The aim is to find which of 10 crystals that contain magnesium has a band gap of 1.0 eV, within 0.2 eV. The band gap is calculated for one candidate at a time with PBEsol in GPAW 26.7.0.

Earlier calculations provide the formation energy of all candidates. They are collected in the table below.

| candidate | structure | formation energy (eV/atom) |
|---|---|---|
| MgZrF6 | R-3 | -3.6993 |
| Mg2Pb4TeSe4S | Amm2 | -0.6609 |
| MgAgF3 | cubic perovskite | -2.4204 |
| MgPd | CsCl type | -0.6951 |
| MgZrAl2O6 | Pmma | -3.0414 |
| Mg6WSO12 | R-3 | -2.3215 |
| MgCdCl4 | I-4 | -1.4413 |
| SrMg4Si3 | P4/mmm | -0.2870 |
| MgCdSi | I-4m2 | 0.2939 |
| MgZn4O5 | Imm2 | -1.6935 |

The candidates are crystals that contain magnesium. For such crystals that contain magnesium, earlier results link a higher formation energy with a smaller band gap in most cases. The choice relies on this link.

Mg2Pb4TeSe4S is calculated first and gives 0.5 eV. Since the value is below the target, a crystal with a lower formation energy is chosen next. This is MgPd (-0.6951 eV/atom), which gives 0.0 eV. The rule of thumb fails for MgPd, whose result lies further from the target. The formation energy is thus not decisive on its own, and further candidates are calculated. To bring the value up, MgZn4O5 is calculated next, with a lower formation energy of -1.6935 eV/atom. It yields 1.0 eV. The value falls inside the tolerance. This is the crystal the search was for.